# Choice of biaxial strain in the (001) plane for a target density in In5Au3Sn3Sb (Amm2)

At what biaxial strain in the (001) plane does In5Au3Sn3Sb (Amm2) have a density of 8.384 g/cm³, to within 0.008 g/cm³? I find out with calculations in MACE, using MACE-MPA-0. Only the settings -1.5, -0.75, 0, +0.75 and +1.5 % are open to calculation.

Beginning with -1.5 %, I get 8.463 g/cm³. With the value too high at this point, I use the fact that stretching a crystal usually lowers its density. Accordingly I run -0.75 % next, which gives 8.424 g/cm³. A straight line through the last two runs reaches the target at about +0.02 %. The nearest setting available is 0 %, which gives 8.384 g/cm³. This meets the target of 8.384 g/cm³ within the tolerance, so no further run is needed.